This study searches for the biaxial strain in the (0001) plane that brings the volume per atom of K2Zn2CO (P-6m2) to 19.87 Å³, to within 0.03 Å³, using PET-OMat-S calculations in UPET. Runs can be performed at -1, 0, +1 and +2 %, and at no settings in between.

The first run, at −1 %, gives 19.23 Å³. At this point the result is too low. It is known that stretching a crystal usually gives it more volume. This points the search toward +1 %, where the value is 19.75 Å³.

The last step brought the value closer but not far enough, so +2 % is tried next, with a result of 19.87 Å³. This meets the target of 19.87 Å³ within the tolerance, so the search stops after three runs.